We look for a crystal among 12 crystals of space group Im-3m whose longitudinal speed of sound is 4.513 km/s, to within 0.100 km/s. Each candidate is calculated in turn, using PET-OMat-S in UPET.

The table below gives the volume per atom of each candidate, taken from earlier calculations.

| candidate | volume per atom (Å³) |
|---|---|
| AlGa3Co4 | 11.9 |
| Ti4Co3Ni | 13.3 |
| Al3GaCo4 | 11.7 |
| Al4RhIr3 | 13.7 |
| Cs4CdPb3Br12 | 41.3 |
| Al4NiRu3 | 13.2 |
| Al12Cu3Pt | 15.0 |
| AgS3 | 17.5 |
| LiMg4B3N6 | 10.6 |
| Hf4Co3Ni | 15.7 |
| Al12CuPt3 | 15.1 |
| MnGa4Ir3 | 13.9 |

Earlier results indicate a rule for crystals of space group Im-3m. Those with a larger volume per atom mostly show a lower longitudinal speed of sound. The search relies on this rule.

The calculation for Al12CuPt3 comes first. It yields 4.897 km/s. The value is above the target. The next candidate needs a larger volume per atom. AgS3 has 17.5 Å³ and gives 4.582 km/s. This crystal fulfils the target of 4.513 km/s. The search is complete.